Which of 15 films that contain gallium has an ionisation energy of 7.019 eV, within 0.080 eV? We calculate the ionisation energy for one candidate at a time, with PBE in CP2K 2026.2. Before these calculations we relax all structures with PBEsol. Earlier work gives us the band gap for all candidates. The table collects them.

| candidate | crystal structure | film | band gap (eV) |
|---|---|---|---|
| InGaZnO4(11-20) | R3m | 8.3 Å | 1.413 |
| GaInSbP(11-20) | R3m | 8.5 Å | 0.991 |
| GaInTe5(100) | I-4 | 15.9 Å | 0.900 |
| Ga3Sb2As(11-20) | P3m1 | 4.2 Å | 1.117 |
| Al4GaAs5(100) | I-4 | 9.0 Å | 0.553 |
| AlGa2Bi3(100) | I-4m2 | 9.0 Å | 0.171 |
| Ga4InSb5(11-20) | R3m | 8.8 Å | 0.582 |
| GaN(110) | zinc blende | 9.6 Å | 1.600 |
| GaInP2(110) | I-42d | 6.0 Å | 0.609 |
| Ga4SbAsP2(11-20) | R3m | 10.0 Å | 0.638 |
| Ga2O3(0001) | R-3c | 9.0 Å | 2.887 |
| AlGa2N3(010) | Imm2 | 14.2 Å | 2.107 |
| Al2GaInSb4(11-20) | R3m | 4.4 Å | 1.250 |
| GaIn2SbAs2(11-20) | P3m1 | 4.3 Å | 1.375 |
| YGa3O6(0001) | – | 9 Å, Y at the surface | 1.657 |

Earlier results for films that contain gallium show that those with a larger band gap mostly have a higher ionisation energy. We use this to guide the choice.

The search begins with Ga4SbAsP2(11-20), at an ionisation energy of 4.866 eV. The result lies below the target. The next candidate needs a larger band gap. We take AlGa2N3(010) (2.107 eV) and get 5.838 eV. Too low. Ga2O3(0001) has a larger band gap, 2.887 eV. Its result is 7.024 eV. This is within the tolerance of the target, and the search stops after three runs.